Among 12 crystals of space group R-3c, I looked for a volume per atom of 17.31 Å³ to within 0.10 Å³, calculating one candidate at a time with PBE+U in VASP. The table gives the mean atomic mass of each candidate, which I knew beforehand:

```
candidate  mean atomic mass (u)
Ba3ScCoO6                    56
Sr4VO6                       45
Sr3VCuO6                     43
CoCuF3                       36
Ba3MnZnO6                    57
Sr3VAgO6                     47
Ba3LaFeO6                    64
SrNi3O4                      41
Sr3VAuO6                     55
LaNiO3                       49
Ba3MnCrO6                    56
Ca3MnIrO6                    42
```

For crystals of space group R-3c, earlier results show a clear tendency: a higher mean atomic mass mostly comes with a larger volume per atom. I let this guide the choice.

I began with Sr3VAgO6 and got 14.38 Å³.

The value is too low, so the next candidate has a higher mean atomic mass: Ba3MnZnO6, at 57 u, giving 15.35 Å³.

That is too low, so next comes a crystal with a higher mean atomic mass: Ba3LaFeO6, with 64 u. It gives 17.25 Å³.

That meets the target of 17.31 Å³, so this crystal is the one.